**Screening crystals of space group C2 that contain oxygen for a given band gap**

The task is to find a band gap of 8.49 eV, within 0.20 eV, among 11 crystals of space group C2 that contain oxygen. Candidates are calculated one at a time using GLLB-SC in GPAW. Before these calculations, all structures were relaxed with a different method, PBEsol.

We start from the mean atomic mass of each candidate, already available and shown below.

| candidate | mean atomic mass (u) |
|---|---|
| AlB2BiO6 | 35.4 |
| SiO2 | 20.0 |
| Li2TaNbO6 | 38.4 |
| Si3GeO8 | 23.7 |
| TiGe2O6 | 32.1 |
| MgZnO2 | 30.4 |
| Si3CO8 | 18.7 |
| TiSi2O6 | 22.2 |
| HfTiO4 | 48.4 |
| Si4GeSnO12 | 27.5 |
| YScSi2O7 | 27.5 |

In earlier results for crystals of space group C2 that contain oxygen, the mean atomic mass and the band gap mostly moved in opposite directions, with a higher mean atomic mass matching a smaller band gap. This informs which candidate comes next.

The first result, for Si4GeSnO12, is 6.82 eV. To raise the value, the next candidate has a lower mean atomic mass. This is SiO2 at 20.0 u, giving 10.29 eV. Linear estimate from the last two results: a mean atomic mass of about 23.9 u. The nearest remaining candidate, Si3GeO8 at 23.7 u, gives 8.30 eV. The result is close enough to 8.49 eV, and this crystal completes the search.